Problem: which of the 12 crystals that contain yttrium has an elastic constant C44 of 15 GPa, to within 3 GPa? The elastic constant C44 is calculated with PBE in VASP, one candidate at a time.

We begin with the volume per atom of each candidate, known from earlier calculations.

| candidate | structure | volume per atom (Å³) |
|---|---|---|
| LaY2ScO6 | R3 | 14.47 |
| YZr3 | Cu3Au type | 24.88 |
| YAgSe2 | P3m1 | 28.30 |
| YAlO3 | cubic perovskite | 10.24 |
| NaYZnN2 | I4mm | 15.50 |
| YIn4N5 | I4/m | 13.42 |
| YFeO3 | cubic perovskite | 10.77 |
| Y2ScAlO6 | R-3 | 11.64 |
| LuY2Ni3Sb3 | P3m1 | 21.14 |
| YGaN2 | P-4m2 | 14.95 |
| Y2O3 | P-3m1 | 13.76 |
| Y2ScAlN4 | R-3m | 12.35 |

Among crystals that contain yttrium, a larger volume per atom has mostly gone with a lower elastic constant C44 in earlier results, and we use this to choose. We begin with NaYZnN2, which gives 25 GPa. Since the value exceeds the target, we choose a larger volume per atom: LuY2Ni3Sb3 (21.14 Å³), which gives 64 GPa. The result for LuY2Ni3Sb3 moved away from the target, against the rule of thumb, so the volume per atom is not all that counts. The search continues. Since the value exceeds the target, we choose a larger volume per atom: YAgSe2 (28.30 Å³), which gives 15 GPa. The result agrees with the target of 15 GPa within the tolerance, so this is the crystal sought.